**The ionisation energy we want: a search through films with (110) faces**

Among 12 films with (110) faces, I look for one with an ionisation energy of 8.704 eV, within 0.200 eV, calculating one candidate at a time with HISS in the unnamed code. For the structures, I rely on relaxations done with HSE06 before the present calculations. The table below lists the band gap of each candidate from earlier calculations.

```
candidate,crystal structure,film,band gap (eV)
ZnMoO4(110),P2/c,10.8 Å,4.57
ZrO2(110),P2_1/c,7.3 Å,6.19
MgSiO3(110),Cmcm,5.2 Å,6.44
La2SeNF(110),C2/m,11.4 Å,3.32
CdSn4Se5(110),I4/m,13.2 Å,1.06
Ga2GeTe(110),I-42d,8.4 Å,1.36
Sr2SnO4(110),Cmce,10.4 Å,4.58
In2GeTe(110),I-42d,9.0 Å,1.46
NiMoO4(110),Cmcm,4.7 Å,3.97
Cd2SeS(110),I-42d,4.2 Å,3.28
Ca2Ge3O8(110),C2/m,10.3 Å,5.78
Cu2SiS3(110),Cmc2_1,10.9 Å,2.98
```

Earlier results for films with (110) faces show that those with a larger band gap mostly have a higher ionisation energy, and I use that to guide the choice. The first candidate is CdSn4Se5(110), with an ionisation energy of 4.649 eV. Too low, so I move to a larger band gap. Ca2Ge3O8(110) has 5.78 eV and comes out at 8.390 eV. The linear estimate from the last two results points to a band gap of about 6.18 eV. ZrO2(110) is nearest among those left, with 6.19 eV, and comes out at 7.658 eV. The value for ZrO2(110) moves away from the target, which shows that the band gap is not the whole story. Since the result lies below the target, I pick MgSiO3(110), whose band gap is larger at 6.44 eV. It gives 8.585 eV. It falls within the tolerance, so this crystal is the one, found after four runs.